Calculations with PBE, performed in GPAW, are used to find the biaxial strain in the (0001) plane at which Cd2TeSe (P3m1) has a mean nearest-neighbour distance of 2.7450 Å, allowing a deviation of 0.0010 Å. Calculations are available only at the settings 0, +0.75, +1.5 and +2.25 %.

The search begins at 0 %, where the result is 2.7252 Å. At this stage the value was too low. It is known that stretching a crystal usually moves its atoms apart. The search therefore turned to +0.75 %, and the result was 2.7319 Å. The last two results, joined by a straight line, point to about +2.22 %. Since the nearest available setting is +2.25 %, the next run is made there. It gives 2.7453 Å. The result falls within the tolerance, which ends the search after three runs.